Which of 10 crystals with the rock-salt structure has an elastic constant C11 of 155 GPa, within 30 GPa? We calculate the elastic constant C11 with AM05 in SIESTA, one candidate at a time.

The table lists the mean nearest-neighbour distance of every candidate, taken from earlier calculations.

| candidate | mean nearest-neighbour distance (Å) |
|---|---|
| LaS | 2.918 |
| TaGe | 2.603 |
| NbC | 2.225 |
| PbS | 2.978 |
| ScN | 2.237 |
| VC | 2.061 |
| KCl | 3.182 |
| KI | 3.565 |
| TaC | 2.217 |
| TiN | 2.107 |

Earlier results for crystals with the rock-salt structure show that those with a larger mean nearest-neighbour distance mostly have a lower elastic constant C11. We use this to guide the choice.

1. Our first choice, LaS, yields 215 GPa.
2. That is too high, so we turn to a crystal with a larger mean nearest-neighbour distance: PbS, with 2.978 Å. It gives 138 GPa.

This is the crystal we are looking for, so the search stops here.